Suppose we want the band gap of ScAgSe2 (I4_1/amd) to be 0.284 eV, give or take 0.005 eV. What strain along [110] under uniaxial stress is needed? Calculations with RPBE, using SIESTA 5.4.2, will tell us. Before these calculations, the crystal structures were relaxed with a different method, PBE. We are limited to a fixed set of settings here, namely -2, -1, 0, +1 and +2 %, so no other values can be chosen.

Starting at -2 %, we obtain 0.330 eV. Our first run sat at one end of the range of settings, and the value it gave was too high. The only way forward is towards the other end, so we try 0 % next and obtain 0.295 eV. If we draw a straight line through the last two results, it meets the target at roughly +0.6 %. We therefore run at +1 %, the closest available setting, and get 0.268 eV. No setting meets the tolerance. The target of 0.284 eV falls between the results for 0 % and +1 %, which are next to each other in the list of settings. Of these, 0 % comes closest, giving 0.295 eV. Drawing a straight line between the two results suggests the target would be reached at roughly +0.4 %.